## Setting the elastic constant C44 of Pt (fcc) by varying the pressure

Using PET-OMAD-S in UPET 0.3.1, we search for the pressure at which the elastic constant C44 of Pt (fcc) equals 65.88 GPa, give or take 1.00 GPa. Calculations are available only at 0, 2.5, 5 and 10 GPa, so the answer has to be one of these settings.

We begin at 10 GPa and obtain 75.80 GPa. The first run used a setting at the end of the available range, and its result was too high. Only settings on one side therefore remain, and the next to try is 2.5 GPa, which gives 59.95 GPa. From a straight line through the two latest points, the target should lie at roughly 5.3 GPa. A run at 5 GPa, the nearest setting to this, yields 65.71 GPa. That is close enough to 65.88 GPa, and the search stops after three runs.

The complete sequence of runs is set out in the following table.

| pressure (GPa) | C44 (GPa) |
|---|---|
| 10 | 75.80 |
| 2.5 | 59.95 |
| 5 | 65.71 |